Screening crystals of three elements by band gap

There are 14 crystals of three elements to choose from, and the aim is a band gap of 0.49 eV, within 0.08 eV. Each candidate's band gap is computed separately at the RPBE+D3 level in GPAW 26.7.0. All structures had been relaxed beforehand at the PBEsol level.

The mean atomic mass is already known for every candidate and is listed in the following table.

\begin{tabular}{lrr}
\hline
candidate & structure & mean atomic mass (u) \\
\hline
AlIn2N3 & Imm2 & 50 \\
GaInSb2 & P3m1 & 107 \\
InAuSe2 & P3m1 & 117 \\
MgZnO2 & P3m1 & 30 \\
Ga4SbAs3 & Cm & 78 \\
SnCO4 & P2\_1 & 32 \\
AlGa2Sb3 & I-4m2 & 89 \\
Hg2AsBr & P3m1 & 139 \\
Na2CdCl4 & Pbam & 43 \\
Ba3SO2 & I4/mmm & 79 \\
Zn3CdO4 & Amm2 & 47 \\
Bi4Sb3As & R3m & 160 \\
CdZnS2 & R3m & 60 \\
Bi2SbAs & Pm & 154 \\
\hline
\end{tabular}

In earlier results for crystals of three elements, the mean atomic masses and band gaps have mostly moved in opposite directions, a higher mean atomic mass usually meaning a smaller band gap. The selection follows this pattern.

1. First in line is Bi4Sb3As, with a calculated band gap of 0.00 eV.
2. The next candidate, Hg2AsBr, has a lower mean atomic mass, namely 139 u, since the last result was too low. Its value is 0.00 eV.
3. As the result falls short of the target, the next candidate should have a lower mean atomic mass. InAuSe2, with 117 u, yields 0.00 eV.
4. This is too low, so a crystal with a lower mean atomic mass is taken next: GaInSb2, whose mean atomic mass is 107 u. It gives 0.00 eV.
5. The value lies below the target, and AlGa2Sb3, whose mean atomic mass of 89 u is lower, is tried next. The result is 0.54 eV.

This is the crystal that was looked for, and no further candidates need be examined.